**Finding the biaxial strain in the (001) plane that gives K3Na3Cu6As4 (Cm) a chosen mean nearest-neighbour distance**

The aim is to find the biaxial strain in the (001) plane at which K3Na3Cu6As4 (Cm) has a mean nearest-neighbour distance of 2.701 Å, to within 0.001 Å. Each trial setting is calculated with PET-OMat-S using UPET. Runs are available at -2.25, -1.5, -0.75 and 0 % and at no other settings.

The first run, at 0 %, gives 2.707 Å. The value obtained so far is too high. Since stretching a crystal usually moves its atoms apart, the next run uses -0.75 %, which gives 2.705 Å.

Drawing a straight line through the last two points puts the target near -2.25 %. We run the closest available setting, -2.25 %, and obtain 2.695 Å. At -1.5 %, the available setting closest to the linear estimate of -1.35 % from the last two runs, the result is 2.701 Å. This is within the tolerance, so the search is complete.